### Finding the biaxial strain in the (001) plane at which C (diamond) reaches a given volume per atom

The question is at which biaxial strain in the (001) plane the volume per atom of C (diamond) reaches 5.57 Å³, within 0.01 Å³. I answered it with MEAM calculations in LAMMPS 22 Jul 2025. Runs are possible only at -3, -2, -1 and 0 %.

At -3 %, the first run gives 5.47 Å³. The value so far is too low. Since stretching a crystal usually gives it more volume, the next run was -1 %, which gave 5.57 Å³. This meets the target of 5.57 Å³ within the tolerance, and the search stops after two runs.